# Formation energy of crystals of space group Imm2 that contain phosphorus: screening for a target value

A crystal with a formation energy of -0.42 eV/atom (tolerance 0.02 eV/atom) is sought among 10 crystals of space group Imm2 that contain phosphorus. Each candidate is calculated in turn, using PET-MAD-S 1.6 in UPET 0.3.1.

The table below lists the volume per atom for each candidate, as obtained in earlier calculations.

```
candidate,volume per atom (Å³)
GaIn2AsP2,24.69
In3AsPN,22.64
In3As2P,27.48
Al4GaP4N,18.24
Ga3As2P,21.92
Al6GaAs6P,22.55
Al3As2P,22.10
Ga2In3P5,23.40
Al5As3P2,21.93
GaIn4Sb3P2,29.59
```

For crystals of space group Imm2 that contain phosphorus, a larger volume per atom has mostly been found together with a higher formation energy in earlier results. The next candidate was selected on this basis.

1. Starting with In3As2P, a formation energy of -0.38 eV/atom is obtained.
2. Too high. Next is GaIn2AsP2, whose volume per atom is smaller (24.69 Å³). Result: -0.41 eV/atom.

This crystal is the one sought, and the search ends here.